Using VASP 6.6.1 and SCAN, the density of states near the Fermi level of 11 crystals that contain lanthanum is calculated candidate by candidate until one reaches 0.29 states/eV per atom within 0.02 states/eV per atom.

For each candidate, the volume per atom from earlier calculations is listed here.

| candidate | volume per atom (Å³) |
|---|---|
| LaMg3 (Fm-3m) | 26.10 |
| LaTiAl2O6 (P-3m1) | 11.52 |
| LaInAg2 (Heusler) | 23.07 |
| LaIr2Si2 (I4/mmm) | 17.21 |
| LaAg (CsCl type) | 27.29 |
| LaTe (rock salt) | 34.02 |
| La2MgAu2Sn (P3m1) | 26.04 |
| LaS (rock salt) | 25.35 |
| CsLaTa2O6 (Fm-3m) | 13.51 |
| La2MgTl (Heusler) | 30.84 |
| La2WMoN6 (Pmm2) | 13.60 |

For crystals that contain lanthanum, a larger volume per atom mostly goes with a higher density of states near the Fermi level, as earlier results show. We use this to choose. We begin with LaAg and obtain 0.73 states/eV per atom. To bring the result down, the search picks a crystal with a smaller volume per atom: La2WMoN6 (13.60 Å³). It gives 0.07 states/eV per atom. A straight line through the last two results puts the target at a volume per atom of about 18.16 Å³. Of the remaining candidates, LaIr2Si2 (17.21 Å³) comes nearest and gives 0.30 states/eV per atom. Here we have found the crystal in question, and no further run is needed.